Among 11 crystals of four elements, I wanted one with a bulk modulus of 167 GPa, to within 6 GPa. The bulk modulus was calculated with MACE-MPA-0+D3(BJ) in MACE for one candidate at a time. For each candidate, the mean nearest-neighbour distance from earlier calculations is as follows.

```
candidate,structure,mean nearest-neighbour distance (Å)
Zn4CdTeSe4,Imm2,2.501
NaSbTeSe,P2/m,2.969
Sr2ZrSnO6,P4/m,2.184
La2ScAlO6,R-3,2.029
MgZnCdS3,P3m1,2.400
Y2ScInN4,P2/m,2.329
K2BiSbO4,C2,2.223
SrHgPBr,Pmm2,2.763
HfSn3Se3S5,Pm,2.597
Y2Sc4InN7,I4mm,2.233
Zn4Sn4SbP7,P1,2.422
```

Among crystals of four elements, a larger mean nearest-neighbour distance has mostly gone with a lower bulk modulus in earlier results, so I let that guide which candidate to try.

I started with NaSbTeSe, which gives 36 GPa.

Below the target, so I went to a smaller mean nearest-neighbour distance. Y2ScInN4 (2.329 Å) gives 174 GPa.

From a linear estimate over the last two runs, the mean nearest-neighbour distance should be about 2.361 Å. The closest remaining candidate is MgZnCdS3 at 2.400 Å, which gives 63 GPa.

After three runs, the search ends without a match. Going by the results so far and the rule I used to pick candidates, the crystal I am after should have a mean nearest-neighbour distance between 2.329 Å and 2.400 Å, but none of the untried candidates falls in that range. The closest I got was Y2ScInN4, at 174 GPa.